Which of 9 crystals of three elements has a minimum direct gap of 0.95 eV, within 0.09 eV? We answer this one candidate at a time. Each calculation uses LDA in VASP 6.6.1. The formation energy of every candidate is known from earlier calculations. It is shown below.

```
candidate  structure  formation energy (eV/atom)
Al3Sb2As       I-4m2                       -0.22
YIn3O6            R3                       -2.42
Li2ICl          R-3m                       -1.71
BaCa2Sb2       P-3m1                       -1.09
ZnSiN2           R3m                       -0.82
MgGeAs2        I-42d                       -0.24
Al5GaN6       P4/mmm                       -1.42
Ba2Br2O         Ibam                       -2.79
Mg3TeS2         P3m1                       -1.23
```

We limit the rule to crystals of three elements. For these, earlier results show that a higher formation energy mostly means a smaller minimum direct gap. The next candidate is chosen accordingly. The first calculation is for BaCa2Sb2. It yields 1.32 eV. Too high. The next candidate needs a higher formation energy. We take ZnSiN2, at -0.82 eV/atom. The result is 0.89 eV. This crystal meets the target of 0.95 eV. The search stops here.